## Crystals of space group C2/m: finding a crystal by its minimum direct gap

Which of these 14 crystals of space group C2/m reaches a minimum direct gap of 3.686 eV? A miss of up to 0.100 eV is allowed. We compute the minimum direct gap of one candidate after another, using LDA in SIESTA. We start from known values. Earlier calculations give the formation energy listed here for each candidate.

<table>
<tr><th>candidate</th><th>formation energy (eV/atom)</th></tr>
<tr><td>YSc2InN4</td><td>-1.88</td></tr>
<tr><td>Sc5InN6</td><td>-2.17</td></tr>
<tr><td>Sc2Sn2O7</td><td>-2.67</td></tr>
<tr><td>Sr2ZrSnO6</td><td>-3.24</td></tr>
<tr><td>AlGa2Ag3O6</td><td>-1.86</td></tr>
<tr><td>HfTi3O8</td><td>-3.73</td></tr>
<tr><td>PtSn3S8</td><td>-0.55</td></tr>
<tr><td>LiScZr2O6</td><td>-3.50</td></tr>
<tr><td>PtSnS4</td><td>-0.60</td></tr>
<tr><td>GeSnBi4Te8</td><td>-0.22</td></tr>
<tr><td>Sc2Ge2O7</td><td>-2.84</td></tr>
<tr><td>YAl2InN4</td><td>-1.38</td></tr>
<tr><td>Sn2OF5</td><td>-2.48</td></tr>
<tr><td>NbAlO4</td><td>-3.23</td></tr>
</table>

Earlier work on crystals of space group C2/m helps here. In those crystals, the minimum direct gap mostly falls as the formation energy rises. So we pick candidates accordingly.

Start with GeSnBi4Te8. The calculated minimum direct gap is 0.319 eV.

That is too low. So we pick a crystal with a lower formation energy: NbAlO4, whose formation energy is -3.23 eV/atom. It gives 3.701 eV.

The search ends here. This crystal is the one.